Our question: which of 9 crystals of the CdI2 type has a maximum atomic spin moment of 0.84 μB, within 0.04 μB? We calculate the maximum atomic spin moment for one candidate at a time, with PBEsol in Quantum ESPRESSO. Each candidate's density of states near the Fermi level is known from earlier calculations. The table lists them.

| candidate | DOS within 0.2 eV of the Fermi level (states/eV per atom) |
|---|---|
| NiPt2 | 1.5 |
| Co2Ni | 0.9 |
| Co2Ru | 1.4 |
| CoAg2 | 0.9 |
| CoCu2 | 0.8 |
| Ni2Pd | 1.6 |
| Ni2Pt | 1.6 |
| CoIr2 | 1.1 |
| MnFe2 | 1.5 |

We can use a trend seen in crystals of the CdI2 type. Those with a higher density of states near the Fermi level mostly have a smaller maximum atomic spin moment. Candidate one is CoCu2, with a result of 1.63 μB. Since the value exceeds the target, the next candidate should have a higher density of states near the Fermi level. This is Co2Ru, at 1.4 states/eV per atom, which yields 1.52 μB. Too high, so the next pick has a higher density of states near the Fermi level. That is Ni2Pd, at 1.6 states/eV per atom, and it comes out at 0.79 μB. Since the value is too low, a crystal with a lower density of states near the Fermi level is chosen next. This is NiPt2, with 1.5 states/eV per atom, and it gives 0.88 μB. So this is the crystal that matches the target of 0.84 μB. The search ends.